# Search over biaxial strain in the (0001) plane for a target volume per atom of LuSi2 (P6/mmm)

The target was a volume per atom of 18.395 Å³, within 0.020 Å³, for LuSi2 (P6/mmm), to be reached by choosing the biaxial strain in the (0001) plane. The calculations were done with PBE in CP2K 2026.2. The settings open to the runs were limited to 0, +0.5, +1 and +1.5 %.

The search began at 0 %, which gave 18.276 Å³. The last value was too low. The next setting, +0.5 %, was taken from the side indicated by the fact that stretching a crystal usually gives it more volume, and the run gave 18.390 Å³. This met the target within the tolerance. In all, two runs were made.